Among 13 crystals that contain indium, one with a minimum direct gap of 0.493 eV, within 0.090 eV, is sought. The minimum direct gap is calculated for one candidate at a time at the PW91 level with FLEUR MaX-R8.1. The geometries used here were obtained from an earlier relaxation with PBEsol.

For every candidate, the mean atomic mass is already available and is listed below.

| candidate | mean atomic mass (u) |
|---|---|
| YInN2 (P-3m1) | 58 |
| LuScInN3 (Imm2) | 63 |
| Al3InSb2As2 (Pmm2) | 74 |
| InBN2 (P-4m2) | 38 |
| ScAlInN3 (Imm2) | 38 |
| LaSc4InN6 (C2/m) | 43 |
| Sc4InN5 (C2/m) | 36 |
| In2O3 (R-3c) | 56 |
| Li2GaInO4 (P2/m) | 33 |
| AlGa2InO6 (R3) | 38 |
| AlInAsP (Pmm2) | 62 |
| Al2InSbP2 (P3m1) | 59 |
| ScInCu2O4 (C2/m) | 44 |

Among crystals that contain indium, a smaller minimum direct gap has mostly been found together with a higher mean atomic mass in earlier work. The selection is guided accordingly. Calculation of the first candidate, In2O3, gives 1.277 eV. A higher mean atomic mass is sought next because the value is too high, and Al3InSb2As2, with a mean atomic mass of 74 u, gives 0.428 eV. The target of 0.493 eV is thus met by this crystal, and no further candidates were examined.